Calculations with PW91 in SIESTA 5.4.2 are used to find, among 8 crystals of space group P3m1 that contain copper, one with a Fermi velocity of 2.856 ×10⁵ m/s within 0.050 ×10⁵ m/s. Each calculation treats a single candidate. Structural relaxation preceded the calculations and was carried out with PBEsol.

The mean atomic mass of each candidate is already known and is listed in the following table.

```
candidate,mean atomic mass (u)
TiCo2Cu,57.32
Co2CuW,91.31
HfCo2Cu,89.98
GaCuO2,41.32
InCuO2,52.59
CoCuPt,105.85
NbCo2Cu,68.58
TaCo2Cu,90.59
```

Within crystals of space group P3m1 that contain copper, those with a higher mean atomic mass have in earlier results mostly shown a higher Fermi velocity. The next candidate is chosen with this in mind.

GaCuO2 is calculated first and gives 1.351 ×10⁵ m/s.

Since the value is too low, the search moves to a higher mean atomic mass and takes HfCo2Cu (89.98 u), which yields 2.826 ×10⁵ m/s.

This is the crystal that was looked for, and the search stops here.